**Search among crystals of space group P-6m2 for a target maximum zone-centre phonon frequency without LO shift**

Which of 13 crystals of space group P-6m2 has a maximum zone-centre phonon frequency without LO shift of 306.9 cm⁻¹, within 20.0 cm⁻¹? The maximum zone-centre phonon frequency without LO shift is calculated with PBEsol in VASP 6.6.1, one candidate at a time. Previous calculations provide the following bulk modulus for the candidates.

| candidate | bulk modulus (GPa) |
|---|---|
| BaCaO2 | 88.64 |
| CsSr2AsCl2 | 26.06 |
| BaCuAs | 59.10 |
| BaLiBi | 28.70 |
| Sc2CuAgO4 | 141.95 |
| TiWN2 | 340.90 |
| Mg3ZnSe4 | 54.39 |
| CsZnAs | 33.24 |
| TiW2CN2 | 369.91 |
| Cu3Ag3Sn2 | 110.80 |
| Zr2HfNbN4 | 286.39 |
| NiCu3 | 180.83 |
| TiNb2CN2 | 297.72 |

The search is guided by earlier results for crystals of space group P-6m2, in which a higher bulk modulus mostly came with a higher maximum zone-centre phonon frequency without LO shift.

The first candidate is BaCaO2. Its maximum zone-centre phonon frequency without LO shift comes out as 470.9 cm⁻¹.

Too high. A crystal with a lower bulk modulus is chosen, CsSr2AsCl2 (26.06 GPa), and gives 184.3 cm⁻¹.

A straight line through the two latest results gives a bulk modulus of about 52.83 GPa. Mg3ZnSe4 comes nearest with 54.39 GPa, and its result is 293.2 cm⁻¹.

This matches 306.9 cm⁻¹ within the tolerance. The search ends here.